Selecting one of the crystals that contain gallium by minimum direct gap

This section records a search among 15 crystals that contain gallium for one with a minimum direct gap of 1.67 eV, within 0.10 eV. Each candidate was calculated in turn with PBE in VASP.

Earlier calculations give the volume per atom of all candidates, as listed below.

| candidate | structure | volume per atom (Å³) |
|---|---|---|
| Al5GaN6 | R32 | 10.21 |
| Ga6AsP5 | Pmm2 | 21.29 |
| Ga3NO3 | R-3m | 10.70 |
| Al6GaSb7 | R3m | 30.22 |
| AlGaIn2AsP3 | Pmm2 | 24.19 |
| YGaO3 | I4/mcm | 11.28 |
| Ga2InN3 | I-4m2 | 13.10 |
| YAlGa2N4 | I-4m2 | 11.07 |
| Sc2GaIn3N6 | Cm | 12.09 |
| ScAlGa2N4 | R3m | 9.89 |
| Ga4As3P | R3m | 23.02 |
| Ga2InP3 | P3m1 | 22.67 |
| ScGa3B4O12 | R32 | 9.67 |
| Al3Ga3As2P4 | Pmm2 | 21.75 |
| Al2Ga3Sb5 | I-4m2 | 30.11 |

For crystals that contain gallium, earlier results indicate that a larger volume per atom mostly goes with a smaller value of minimum direct gap, and I chose the candidates with this in mind.

The first candidate is AlGaIn2AsP3, and its minimum direct gap comes out as 0.82 eV. That is too low, so I turned next to a crystal with a smaller volume per atom: Ga6AsP5, whose volume per atom is 21.29 Å³. It gives 1.25 eV. The result lies below the target, so the next candidate was Ga2InN3, with a smaller volume per atom of 13.10 Å³. Its result is 0.54 eV. Against the rule of thumb, Ga2InN3 took the result further from the target. The volume per atom alone does not decide the outcome, and the search goes on. Since the result is too low, the next candidate has a smaller volume per atom. I chose ScAlGa2N4 (9.89 Å³), which gives 1.97 eV. A straight line through the last two results puts the target at a volume per atom of about 10.56 Å³. Of the remaining candidates, Ga3NO3 comes closest (10.70 Å³), and it gives 1.67 eV. This crystal is the one I was looking for.